Which of 11 crystals that contain aluminium has a band gap of 2.6 eV, within 0.1 eV? The band gap is calculated for one candidate at a time with PBEsol+D3(BJ) in SIESTA 5.4.2. The structures were not relaxed with the method used here. They were relaxed with PBEsol first.

The mean atomic mass of each candidate is already known:

| candidate | mean atomic mass (u) |
|---|---|
| AlGa5N6 (P3m1) | 38.3 |
| AlGa2InAs4 (Pm) | 72.6 |
| Al2B2SbAs3 (Cm) | 52.8 |
| Al2SbP (P-4m2) | 51.7 |
| Al2GaN3 (Cmc2_1) | 27.6 |
| InAlN2 (Pna2_1) | 42.5 |
| AlBAs2 (P-4m2) | 46.9 |
| AlGaO3 (C2/m) | 28.9 |
| Al2Ga2P3N (R3m) | 37.5 |
| Al2GaSb3 (Cc) | 81.5 |
| InAlN2 (I-42d) | 42.5 |

For crystals that contain aluminium, earlier results link mean atomic mass and band gap. A higher mean atomic mass usually comes with a smaller band gap. The next candidate is chosen on this basis. The search starts with Al2Ga2P3N. The result is 0.0 eV. The result lies below the target. Next is Al2GaN3, with a lower mean atomic mass of 27.6 u. It gives 3.4 eV. Joining the last two results with a straight line gives a target mean atomic mass of about 29.9 u. Next is AlGaO3, the closest left at 28.9 u. It gives 3.2 eV. Nothing was found in three runs. By the search rule and the results so far, the mean atomic mass of the wanted crystal lies between 28.9 u and 37.5 u. No candidate left to try falls there. The closest was AlGaO3's, 3.2 eV.